Target for Ba2ZrSnO6 (Fm-3m): a mean nearest-neighbour distance of 2.2220 Å, within 0.0010 Å. I vary the pressure and calculate each setting with r2SCAN+rVV10 in the unnamed plane-wave code. I can only run the calculations at 0, 1.5, 3 and 4.5 GPa.

I start at 0 GPa, which gives 2.2416 Å. The last result is too high, and pressure usually brings the atoms closer together. I therefore chose 3 GPa as the next setting. Result: 2.2284 Å. Taking the last two points as a straight line puts the target at roughly 4.5 GPa, so I go to 4.5 GPa, the nearest setting. It gives 2.2222 Å. That is inside the tolerance, and I need no further runs.

For reference, here are all the runs, in the order I ran them.

```
pressure (GPa)  mean nearest-neighbour distance (Å)
0                                            2.2416
3                                            2.2284
4.5                                          2.2222
```